We search 11 crystals of four elements for a crystal with a shear modulus of 18.4 GPa, accepting deviations up to 1.0 GPa. Each candidate is calculated separately with PET-OMat-S+D3(BJ) in UPET. Values of the mean nearest-neighbour distance from earlier calculations are available for all candidates and are listed below.

```
candidate          mean nearest-neighbour distance (Å)
Mg4Te2SeS (P-42m)                               2.5610
Al2InAsP2 (I-4m2)                               2.4167
Sb2SeSI2 (Pmc2_1)                               2.7667
YScB2S6 (R-3)                                   1.9787
In4AsP2N (R3m)                                  2.4263
Bi5SbTe8Se (Cm)                                 3.0642
ZrTi2VO8 (Cm)                                   1.8755
W3MoTe2Se6 (Pm)                                 2.5640
Bi4TeSe2S3 (Cm)                                 2.8509
Cd4Te2SeS (R3m)                                 2.6694
Sb3AsTe4Se2 (R3m)                               2.9080
```

In earlier results for crystals of four elements, those with a larger mean nearest-neighbour distance have mostly shown a lower shear modulus, and the selection of candidates relies on this. As the first candidate we take YScB2S6. Its shear modulus comes out at 28.0 GPa. This is too high, so the next candidate should have a larger mean nearest-neighbour distance. We choose Al2InAsP2, whose mean nearest-neighbour distance is 2.4167 Å, and obtain 37.4 GPa. The result for Al2InAsP2 moved away from the target, contrary to the rule of thumb, so the mean nearest-neighbour distance is evidently not the only factor. The search continues nonetheless. To bring the value down toward the target, a crystal with a larger mean nearest-neighbour distance is chosen next: Bi5SbTe8Se, at 3.0642 Å, which gives 17.8 GPa. That agrees with the target of 18.4 GPa closely enough, so this is the crystal in question, and the search stops.